## Matching a required Debye temperature among crystals of space group Fm-3m

Which of 10 crystals of space group Fm-3m reaches a Debye temperature of 585 K, within 20 K? Candidates are calculated one after another with SevenNet-l3i5 in SevenNet. The table lists the volume per atom of every candidate, taken from earlier calculations.

| candidate | volume per atom (Å³) |
|---|---|
| Cs2TaCl6 | 33.748 |
| SrEuTi2O6 | 12.230 |
| RbKMg2F6 | 13.707 |
| NaHf2BiO6 | 13.884 |
| Ba2ZrTiO6 | 14.200 |
| KLaTi2O6 | 12.158 |
| HfTiBr6 | 36.253 |
| Cs2ReCl6 | 33.386 |
| K2TaSbO6 | 12.976 |
| Na6Se2ClO8F | 16.067 |

Earlier results for crystals of space group Fm-3m mostly pair a larger volume per atom with a lower Debye temperature. The next candidate is chosen on that basis. KLaTi2O6 is calculated first and gives 630 K. The result is above target. Next is Ba2ZrTiO6, with a larger volume per atom of 14.200 Å³, giving 534 K. A straight line through the last two results puts the target at a volume per atom of about 13.115 Å³. Closest among those left is K2TaSbO6 (12.976 Å³), which gives 602 K. That meets the target within the tolerance. This crystal is the one sought, and the search ends here.